The target is a band gap of 6.160 eV for NaCNO (R3m), with a tolerance of 0.010 eV. The pressure is varied, and each setting is calculated with HSE06@PBE in GPAW. All structures come from an earlier relaxation with r2SCAN. Only the values 0, 2.5, 5, 7.5 and 10 GPa can be sampled in the calculations.

The starting point is 0 GPa. It gives 5.946 eV.

Run one used the outermost setting, and the value came out too low. The remaining settings are all on one side. The search moved to 2.5 GPa. This run gave 6.045 eV.

A straight line through the last two runs reaches the target at about 5.4 GPa. The nearest available setting is 5 GPa, which gives 6.113 eV.

A linear estimate from the last two runs puts the target near 6.7 GPa. The closest setting is 7.5 GPa. It gives 6.163 eV.

The value is within the tolerance. No further runs are needed. The search took four runs.